Task: among 9 crystals that contain bismuth, locate one whose Fermi velocity lies within 0.20 ×10⁵ m/s of 5.27 ×10⁵ m/s. Each candidate gets its own PBE calculation in GPAW 26.7.0. We take structures that were relaxed beforehand with PBEsol, not with the method of these calculations.

The mean atomic mass is already known for every candidate:

\begin{tabular}{lrr}
\hline
candidate & structure & mean atomic mass (u) \\
\hline
MnBi & NiAs type & 132 \\
PtBi & NiAs type & 202 \\
CuBiTe2 & P3m1 & 132 \\
In2BiP & R3m & 117 \\
BeGeBi2 & P3m1 & 125 \\
CuBiS2 & P3m1 & 84 \\
PtBi2 & I4/mmm & 204 \\
InBi & Immm & 162 \\
ZnInNiBi & P3m1 & 112 \\
\hline
\end{tabular}

Earlier results for crystals that contain bismuth show that those with a higher mean atomic mass mostly have a higher Fermi velocity. This guides the choice of candidates. Starting candidate In2BiP. Result: 3.77 ×10⁵ m/s. Too low. We pick MnBi with a higher mean atomic mass of 132 u and obtain 5.41 ×10⁵ m/s. The result meets the target of 5.27 ×10⁵ m/s, so this crystal is the answer.